For SiGe (P3m1), we search for the biaxial strain in the (10-10) plane that gives a density of 3.94 g/cm³, within 0.01 g/cm³, using Tersoff as implemented in LAMMPS 22 Jul 2025. We compute this quantity only at -1, 0, +1 and +2 %.

Starting at +1 %, we obtain a value of 3.87 g/cm³.

Because stretching a crystal usually lowers its density and the present value is too low, we choose 0 % as the next setting. It gives 3.93 g/cm³.

The result meets the tolerance, and no further runs are needed.